Search over biaxial strain in the (100) plane for the density of SrSi (Cmcm)

The biaxial strain in the (100) plane giving SrSi (Cmcm) a density of 3.349 g/cm³ (within 0.008 g/cm³) is sought. Each run uses PBE in Quantum ESPRESSO. Runs are available only at -1.2, 0, +1.2 and +2.4 %.

Initial setting 0 %, result 3.466 g/cm³. The result is too high, and stretching a crystal usually lowers its density. That points to +2.4 %, which was run next and gives 3.353 g/cm³. This is within the tolerance around the target of 3.349 g/cm³, so the search ends here after two runs.